This search goes through 12 crystals that contain selenium looking for an electronic permittivity of 2.26, within 0.10. We run r2SCAN in the unnamed code on one candidate at a time. Here is the band gap of every candidate, as found in earlier calculations.

| candidate | structure | band gap (eV) |
|---|---|---|
| Na4SeSO8 | F222 | 4.6 |
| Mg3ZnSe2S2 | C2 | 3.2 |
| TaCu3Se4 | P-43m | 1.8 |
| Al2TeSe4 | I4/m | 1.7 |
| Zn3Be3TeSe5 | Cm | 2.5 |
| AlCuSe2 | I-42d | 1.5 |
| Ga4Te2Se3S | Cm | 2.1 |
| Zn4BeSe5 | I-4 | 2.4 |
| InPSe2S2 | C2 | 2.2 |
| MgSe | NiAs type | 3.1 |
| Al3AgAs2Se2 | P-4m2 | 1.7 |
| K2Ag2GeSe4 | Fddd | 1.6 |

Among crystals that contain selenium, a larger band gap has mostly gone with a lower electronic permittivity in earlier results, so that is our guide here.

We began with Al3AgAs2Se2, whose electronic permittivity comes out at 7.06.

The result is above the target, so the next pick has a larger band gap. That is Na4SeSO8, with 4.6 eV, and it gives 2.29.

That matches the target of 2.26, so this crystal is our answer and the search is done.